We're looking among 9 crystals that contain cadmium for one with an elastic constant C13 of 20.5 GPa, give or take 3.0 GPa. Each candidate is calculated with MACE-MPA-0 in MACE 0.3.16, one after the other.

Each candidate's volume per atom is already known from earlier calculations, and the table shows them.

| candidate | structure | volume per atom (Å³) |
|---|---|---|
| CdHg4TeS4 | R3m | 28.8 |
| Cd4SnS5 | R-3m | 21.6 |
| Cd2AsBr | R-3m | 26.1 |
| CdNiO2 | R-3m | 11.4 |
| Zn2CdO3 | P6_3mc | 13.8 |
| Ga2Cd3O6 | R3m | 13.8 |
| HfCdSb2 | P3m1 | 31.0 |
| MgCdCoO3 | P3m1 | 13.7 |
| MgCdGeSnO6 | R3 | 11.3 |

Among crystals that contain cadmium, a larger volume per atom has mostly gone with a lower elastic constant C13 in earlier results, so we can use the volume per atom as a guide.

1. So we try CdHg4TeS4 first, and the elastic constant C13 is 29.8 GPa.
2. The value is above the target, so we move to HfCdSb2, with its larger volume per atom of 31.0 Å³. It gives 19.0 GPa.

This result falls within the tolerance, which makes this crystal the one being looked for.